Finding the biaxial strain in the (110) plane that gives ZrHfSi2O8 (I-4m2) a chosen mean nearest-neighbour distance

The goal here is to find the biaxial strain in the (110) plane at which ZrHfSi2O8 (I-4m2) has a mean nearest-neighbour distance of 1.708 Å, within 0.001 Å. We answer this with PBEsol, using VASP 6.6.1. The set of allowed settings is limited to -2, -1, 0, +1 and +2 %.

We start at 0 %. This gives 1.713 Å. At this point the value is too high. It is known that stretching a crystal usually moves its atoms apart, so the search moves to -1 %. The result there is 1.709 Å. This is within the tolerance, so the search ends after two runs.